This section determines the biaxial strain in the (0001) plane for which the density of Zr2Hf2C3N (R-3m) is 9.6 g/cm³ within 0.1 g/cm³. All runs use PBE in SIESTA. Runs are available at -3.6, -2.4, -1.2 and 0 % and at no intermediate or further settings.

At −3.6 %, the first calculation gives 10.2 g/cm³. It is known that stretching a crystal usually lowers its density. With the current value too high, this points to −2.4 % as the next setting. The run gave 10.0 g/cm³.

From the last two runs, a linear estimate gives roughly 0.0 %. The next run is therefore at 0 %, the nearest possible setting, and gives 9.6 g/cm³. This is sufficiently close to the target of 9.6 g/cm³, so the search ends after three runs.